The target is a mean nearest-neighbour distance of 2.4461 Å for Si3Ge5Sn2 (C2), within 0.0007 Å, and the setting to be found is the strain along [100] under uniaxial stress. All runs use PBEsol in VASP. Only the settings -3, -2, -1 and 0 % can be used for the calculations.

A first run at -1 % gives 2.4411 Å.

The value so far is too low. Since stretching a crystal usually moves its atoms apart, the next run moves to 0 %, which gives 2.4458 Å.

This meets the tolerance, and no further runs are needed.